This search finds the biaxial strain in the (001) plane that gives ZrO2 (P2_1/c) a volume per atom of 11.64 Å³, within 0.02 Å³. Each run is a PBEsol calculation in Quantum ESPRESSO. No setting other than -2, -1, 0, +1 and +2 % can be run.

Starting at +2 %, the value is 11.89 Å³.

So far the result is too high. Because stretching a crystal usually gives it more volume, the search moves to 0 %. The result there is 11.63 Å³.

That result meets the target of 11.64 Å³ within the tolerance. The search stops after two runs.

An interpolation between runs puts the setting for exactly 11.64 Å³ near +0.08 %.